Finding the strain along [110] under uniaxial stress that gives LiSbO2 (P4mm) the wanted volume per atom

The task is to find the strain along [110] under uniaxial stress at which the volume per atom of LiSbO2 (P4mm) reaches 13.787 Å³, within 0.010 Å³. We answer this with LDA calculations in GPAW 26.7.0. You can pick from -1.6, -0.8, 0 and +0.8 %, and no other settings are possible for the runs.

Starting at 0 %, we obtain 13.847 Å³. That is too high. One run does not tell us which way to go, so we make a second run at -0.8 %, which gives 13.929 Å³. Fitting a straight line to the last two points gives about +0.59 %. The closest setting we can use is +0.8 %, with a result of 13.784 Å³. This is within the tolerance of the target, so the search stops here.